Finding the biaxial strain in its plane that gives PtSnSe2S2 (single layer) the wanted maximum zone-centre phonon frequency without LO shift

Using CP2K with PBE, I searched for the biaxial strain in its plane at which the maximum zone-centre phonon frequency without LO shift of PtSnSe2S2 (single layer) comes to 306.5 cm⁻¹, within 1.0 cm⁻¹. The runs are limited to the following settings: 0, +1.5, +3 and +4.5 %.

The first calculation, at +4.5 %, gives 303.7 cm⁻¹. The value from the first run is too low, and that run used the end setting of the range. So the only settings worth trying are on the opposite side. With +3 % the result is 309.7 cm⁻¹. This search ends without a match. The target, 306.5 cm⁻¹, falls between the results for the neighbouring settings +3 % and +4.5 %, and neither is close enough. +4.5 % comes nearest, with 303.7 cm⁻¹. A linear estimate puts the target at roughly +3.8 %.